The task is to pick, from 13 films that contain aluminium, a crystal with a surface energy of 0.85 J/m² within 0.06 J/m². We calculate the surface energy with PET-MAD-S 1.6+D3(BJ) in UPET, one candidate at a time. Earlier calculations provide the mean nearest-neighbour distance of each candidate, and we list these values here.

```
candidate,crystal structure,film,mean nearest-neighbour distance (Å)
AlGa2P3(100),I-4m2,5.8 Å,2.326
AlInAs2(11-20),R3m,6.3 Å,2.478
Al3GaSb4(11-20),R3m,11.0 Å,2.643
Al4BSb5(100),Imm2,6.3 Å,2.492
LiAlO2(001),P4_12_12,9.4 Å,1.757
AlGa4As5(11-20),R3m,4.0 Å,2.402
YAlN2(11-20),P3m1,3.5 Å,1.893
Y2ScAlN4(010),C2/m,8.1 Å,2.090
AlSb(110),zinc blende,19.8 Å,2.655
GaAlP2(11-20),P3m1,7.7 Å,2.316
VAlC2(11-20),R3m,8.1 Å,1.862
AlGa3P2N2(010),Cm,5.3 Å,1.989
Al2BAsP2(100),I-4m2,3.6 Å,2.096
```

For films that contain aluminium, a larger mean nearest-neighbour distance mostly goes with a lower surface energy, as earlier results show. We use this to choose among the candidates.

The search opens with Y2ScAlN4(010), whose surface energy is 2.60 J/m².

The value lies above the target, so the next candidate should have a larger mean nearest-neighbour distance. We choose AlSb(110) (2.655 Å) and obtain 0.77 J/m².

The last two results, taken along a straight line, point to a mean nearest-neighbour distance of about 2.630 Å. Among those left, Al3GaSb4(11-20) with 2.643 Å is nearest, and it gives 0.76 J/m².

The result for Al3GaSb4(11-20) moved away from the target, against the rule of thumb, so the mean nearest-neighbour distance is evidently not all that matters. Being below the target, this points to a smaller mean nearest-neighbour distance, so we try Al4BSb5(100) at 2.492 Å. It yields 0.80 J/m².

The result agrees with 0.85 J/m² within the tolerance, so this is the crystal that was sought.